Matching a required density within a set of crystals of two elements

Calculations with CHGNet 0.3.0 in the chgnet package were run one candidate at a time to find which of 14 crystals of two elements gives a density of 2.375 g/cm³ within 0.400 g/cm³.

The candidates and their known mean atomic mass were as follows.

```
candidate     structure  mean atomic mass (u)
WP2              Cmc2_1                    82
FeNi             P4/nmm                    57
In2O3              Ia-3                    56
ScZn          CsCl type                    55
Mg2Pb      antifluorite                    85
SiGe2              Imm2                    58
CdF2           fluorite                    50
NiCu              P-6m2                    61
K2S        antifluorite                    37
SiO2              I-42d                    20
SiO2             rutile                    20
Hf3Si2           P4/mbm                   118
Sc2O3              R-3c                    28
TaPd3            I4/mmm                   125
```

Previous results for crystals of two elements had shown that a higher mean atomic mass was mostly accompanied by a higher density, and the next pick was based on this.

The first candidate was NiCu, with a density of 9.026 g/cm³. The value was above the target. SiO2 (I-42d) followed, with a lower mean atomic mass of 20 u, and yielded 2.099 g/cm³. This crystal satisfied the criterion, and the search was closed.